At which biaxial strain in the (001) plane does the density of NbVN2 (Pmm2) reach 7.248 g/cm³, within 0.010 g/cm³? I answer this with r2SCAN calculations in the unnamed plane-wave code. Runs are possible at -0.8, 0, +0.8 and +1.6 %, and at no settings outside this list.

Starting at 0 %, I get 7.334 g/cm³. At this point the result was too high. It is known that stretching a crystal usually lowers its density, so the next run used +1.6 % and gave 7.163 g/cm³. From the last two runs, a linear estimate gives roughly +0.80 %. I use +0.8 %, as close as the settings allow, and get 7.248 g/cm³. The value is within the tolerance, which completes the search in three runs.